## Identification of a crystal with a specified work function among films with (100) faces

From a set of 15 films with (100) faces, a crystal with a work function of 4.345 eV, within 0.040 eV, is to be found by successive PBE calculations with GPAW. The mean nearest-neighbour distance of each candidate, as known from earlier calculations, is listed in the following table.

| candidate | crystal structure | film | mean nearest-neighbour distance (Å) |
|---|---|---|---|
| CuS2(100) | Pnnm | 11.8 Å | 2.16 |
| Ta3B2(100) | P4/mbm | 6.2 Å | 2.14 |
| ScAgHg(100) | – | 7 Å, Hg at the surface | 2.91 |
| Ti3Pt3SiGe2(100) | I-4m2 | 4.2 Å | 2.49 |
| LaIr2As2(100) | P4/nmm | 6.5 Å | 2.60 |
| TaWSi4(100) | C2/m | 8.0 Å | 2.58 |
| CuBiSeO(100) | P4/nmm | 5.9 Å | 2.32 |
| FeCo(100) | C2/m | 16.9 Å | 2.42 |
| YSi(100) | Cmcm | 6.4 Å | 2.69 |
| TiMo(100) | Cmmm | 11.1 Å | 2.63 |
| Li2Ag5(100) | C2/m | 9.7 Å | 2.80 |
| Ga3Co(100) | P4_2/mnm | 9.4 Å | 2.38 |
| TiCu(100) | P4/nmm | 4.7 Å | 2.59 |
| RuAs2(100) | Pnnm | 5.5 Å | 2.38 |
| Ga2GeSn(100) | – | 11 Å, Ge at the surface | 2.77 |

Candidates are selected on the basis that, for films with (100) faces, earlier results mostly link a larger mean nearest-neighbour distance with a smaller work function.

The search begins with LaIr2As2(100), for which a work function of 3.870 eV is calculated.

The value falls short of the target, so a candidate with a smaller mean nearest-neighbour distance is chosen. For Ga3Co(100) (2.38 Å), 4.382 eV is obtained.

Ga3Co(100) gives 4.382 eV and thus meets the target, so no further candidates are calculated after two runs.